**Biaxial strain in the (0001) plane needed for a given in-plane stress in CaHfAs2 (R-3m)**

For CaHfAs2 (R-3m), the aim is to locate the biaxial strain in the (0001) plane at which the in-plane stress equals -1.44 GPa within 0.10 GPa. The runs below were done with MACE-MPA-0 in MACE. For this question the available runs cover -1, -0.5, +0.5 and +1 % only.

The opening run is made at -0.5 % and comes out at -0.68 GPa.

So far the result is too high. It is known that more stretching needs more tensile stress, so -1 % is the natural next step, and it gives -1.38 GPa.

The result lies within the allowed deviation from the target, so the search ends after two runs.